# Screening films that contain tellurium to match a target ionisation energy

Which of 12 films that contain tellurium had an ionisation energy of 4.759 eV, within 0.030 eV? To find out, we calculated the ionisation energy of one candidate at a time, using PBE in GPAW. All structures had been relaxed with PBEsol before we ran the calculations described here.

The following table shows the band gap for each candidate, taken from earlier calculations.

```
candidate,crystal structure,film,band gap (eV)
Pb5TeSe4(100),C2/m,12.6 Å,0.69
SnPbTe2(11-20),R-3m,9.0 Å,0.63
Hg3Te2Se(11-20),P3m1,6.8 Å,0.78
Ge3TeSeS(11-20),P3m1,9.9 Å,0.58
Pb3TeSe2(110),I4/mmm,12.5 Å,0.73
Ge3Sn2Te3Se2(010),Cm,4.2 Å,0.61
NaInTe2(101),I4/mcm,10.8 Å,0.93
Hg2TeSe(11-20),R3m,4.5 Å,1.23
TeO2(001),P4_12_12,9.3 Å,2.34
Zn3Te2O(10-10),–,"11 Å, O at the surface",0.67
InTe(101),I4/mcm,8.1 Å,0.23
Bi2Sb2Te3S3(010),Cm,4.1 Å,1.47
```

We used a trend seen in earlier results for films that contain tellurium: those with a larger band gap mostly had a higher ionisation energy. This guided which candidate we picked.

1. The first candidate was Bi2Sb2Te3S3(010), and its ionisation energy came out as 4.700 eV.
2. Too low. We moved to a crystal with a larger band gap and chose TeO2(001), at 2.34 eV. Its result was 4.764 eV.

Since this matched the target of 4.759 eV closely enough, we had found the crystal we wanted.